### TiSiC2 (P3m1): setting the mean nearest-neighbour distance with the pressure

We want to find the pressure at which TiSiC2 (P3m1) has a mean nearest-neighbour distance of 1.9270 Å, give or take 0.0020 Å. To find it, we run PBE calculations in Quantum ESPRESSO. The available settings are limited to 0, 3, 6, 9 and 12 GPa.

We start at 0 GPa and get 1.9461 Å. Our current value is too high, and pressure usually brings the atoms closer together. The search therefore moves to 6 GPa, which gives 1.9269 Å.

That meets the target: at 6 GPa the value is 1.9269 Å, close enough to 1.9270 Å, after two runs in total. If we interpolate between the runs, the value would be exactly 1.9270 Å at roughly 5.97 GPa.